The aim is to identify, among 11 crystals that contain sodium, one with an effective hole mass of 0.46 mₑ (within 0.10 mₑ), calculating candidates one after another with LDA in VASP 6.6.1.

Each candidate's band gap has been obtained in earlier calculations. The values are summarised in the following table.

```
candidate            band gap (eV)
NaPF4 (R-3m)                  3.25
Na2CdSe2O6 (R-3m)             3.82
NaAg2AsS4 (I-42m)             0.76
NaGe3P3 (Pmc2_1)              0.91
Ba6Na2BiSbO12 (R-3)           2.22
Na3ICl2 (P-6m2)               2.27
Na2Cd3Te4 (P-43m)             0.90
Na2TeH2O (Pm)                 1.13
Na2SnBiAsS6 (P3)              0.83
Na2Mg3Te4 (P-43m)             2.10
Na3Sb (P6_3/mmc)              0.51
```

For crystals that contain sodium, earlier results indicate that the effective hole mass is mostly larger where the band gap is larger. This relation was used to choose candidates.

1. First in line is NaPF4, yielding 3.47 mₑ.
2. Too high. A crystal with a smaller band gap is chosen, Na2Cd3Te4 (0.90 eV), and gives 0.23 mₑ.
3. A linear estimate from the last two results places the target near a band gap of 1.07 eV, so Na2TeH2O, at 1.13 eV the closest among those left, is calculated next. It yields 0.66 mₑ.
4. Joining the last two results by a straight line gives an estimated band gap of about 1.02 eV, and NaGe3P3, with 0.91 eV, is the closest candidate left. Its result is 0.55 mₑ.

The search thus ends with this crystal, which meets the target within the tolerance.